### Density of Li2O (antifluorite) as a function of biaxial strain in the (110) plane

Task: find the biaxial strain in the (110) plane at which Li2O (antifluorite) has a density of 2.042 g/cm³, give or take 0.004 g/cm³. Each run uses r2SCAN-L in VASP. The available settings are 0, +0.8, +1.6 and +2.4 %. No others can be run.

We start at +0.8 %. The result is 2.067 g/cm³.

So far the value is too high. Since stretching a crystal usually lowers its density, the search moves to +1.6 %. The result is 2.040 g/cm³.

The result falls within the tolerance. No further runs are needed.